Selection of a crystal with a target density of states near the Fermi level from films with (001) faces that contain carbon

The target is a density of states near the Fermi level of 0.244 states/eV per atom, within 0.020 states/eV per atom, among 15 films with (001) faces that contain carbon. The density of states near the Fermi level is obtained for one candidate at a time from PBE calculations in VASP. Earlier calculations provide the mean nearest-neighbour distance for each candidate, as given in the following table.

| candidate | crystal structure | film | mean nearest-neighbour distance (Å) |
|---|---|---|---|
| Ta2VC3(001) | – | 14 Å, Ta at the surface | 2.1384 |
| Hf2TaC3(001) | I4/mmm | 6.9 Å | 2.2319 |
| Zr3CN2(001) | I4/mmm | 14.0 Å | 2.2724 |
| Ta2NbC3(001) | – | 13 Å, Nb at the surface | 2.1867 |
| HfTa2C3(001) | Immm | 9.6 Å | 2.2124 |
| HfTi2CN2(001) | Immm | 13.9 Å | 2.1341 |
| TaNb2C3(001) | I4/mmm | 13.4 Å | 2.1806 |
| TiC(001) | rock salt | 13.0 Å | 2.1263 |
| Ta2Nb3C5(001) | – | 11 Å, Ta at the surface | 2.1778 |
| HfTaAlC3(001) | – | 10 Å, Al at the surface | 2.1693 |
| HfTaNbC3(001) | – | 10 Å, Nb at the surface | 2.2143 |
| NbC(001) | rock salt | 9.0 Å | 2.1425 |
| Ti2Nb3C5(001) | – | 11 Å, Ti at the surface | 2.1511 |
| CaC2(001) | Cmcm | 4.8 Å | 1.7443 |
| HfC(001) | rock salt | 11.6 Å | 2.2791 |

For films with (001) faces that contain carbon, earlier results indicate that the density of states near the Fermi level is mostly lower where the mean nearest-neighbour distance is larger. The choice of the next candidate follows this. The search begins with Ti2Nb3C5(001), which gives 0.424 states/eV per atom. This is too high, so a crystal with a larger mean nearest-neighbour distance is taken next: HfC(001), whose mean nearest-neighbour distance is 2.2791 Å. It gives 0.147 states/eV per atom. A straight line through the last two results puts the target at a mean nearest-neighbour distance of about 2.2343 Å. Hf2TaC3(001) comes nearest among those left, at 2.2319 Å. It gives 0.249 states/eV per atom. This identifies the crystal sought, after three runs.